The band gap of crystals that contain lead: a targeted search

The target is a band gap of 1.54 eV, within 0.10 eV, among 13 crystals that contain lead. The band gap is obtained for one candidate at a time from WC calculations in ABINIT. The crystal structures used here had previously been relaxed with PBE. For all candidates, the mean atomic mass is available beforehand. The values are as follows.

| candidate | mean atomic mass (u) |
|---|---|
| ZnPbSeS (Pmm2) | 96 |
| Li4PbSe2I2 (P4/mmm) | 72 |
| TaFeGePbO6 (F-43m) | 61 |
| TaGePbBiO6 (F-43m) | 77 |
| SnPb3Se2S2 (Cmmm) | 120 |
| PbZrO3 (Amm2) | 69 |
| Ge2SnPb3 (P3m1) | 148 |
| SrZrHfPbO6 (R3m) | 66 |
| BePbAs2 (R3m) | 92 |
| SnPbO3 (Amm2) | 75 |
| Ba3Ti2PbO9 (Amm2) | 57 |
| BaTi2PbO6 (Fm-3m) | 54 |
| SnPb3S4 (Cmmm) | 109 |

Within crystals that contain lead, earlier results show a smaller band gap mostly accompanying a higher mean atomic mass, which guides the selection. A first calculation for Li4PbSe2I2 yields 0.78 eV. Since the value is too low, a candidate with a lower mean atomic mass follows, namely Ba3Ti2PbO9 with 57 u. The calculation gives 1.15 eV. With the value too low, BaTi2PbO6 is chosen next for its lower mean atomic mass of 54 u. Its result is 1.83 eV. After three runs, no crystal satisfying the criterion has been found. The results obtained and the rule that directed the search indicate a mean atomic mass in the range from 54 u to 57 u for the wanted crystal. No candidate that has not yet been tried lies in this range. The nearest value recorded is 1.83 eV, for BaTi2PbO6.